For SnO2 (rutile), the goal is a band gap of 0.58 eV within 0.02 eV, and the pressure that gives it is sought through PBE calculations in the unnamed code. Only the settings -2, -1, 0, 1.8, 4.2, 9, 18, 30, 45 and 60 GPa were available for the runs.

The search begins at 0 GPa, with a result of 0.68 eV. The result lies above the target. To find out which way to move, the next run is made at 1.8 GPa, which gives 0.78 eV. From a linear estimate through the last two runs, the target lies near -1.8 GPa, so the next run is at -2 GPa, the closest setting available. It gives 0.57 eV. With this value inside the tolerance, the search stops after three runs.